### The strain along [11-20] under uniaxial stress at which SiTe2 (CdI2 type) attains a prescribed volume per atom

For SiTe2 (CdI2 type), the strain along [11-20] under uniaxial stress is to be found at which the volume per atom equals 27.891 Å³ within 0.010 Å³. To this end, a series of calculations is performed in VASP with r2SCAN+D3(BJ). Runs were possible at -2, -1, 0, +1 and +2 % only, and the discussion below is confined to these settings.

As a starting point, the calculation at 0 % gives 27.771 Å³. At +1 %, the calculation gives 27.828 Å³. This setting was selected because the preceding value was too low and because stretching a crystal usually gives it more volume.

A linear estimate based on the last two runs places the target near +2.1 %. The closest setting that can be used is +2 %, and there the result is 27.888 Å³. As this value is within the tolerance of the target, the search is concluded, having required three runs in total.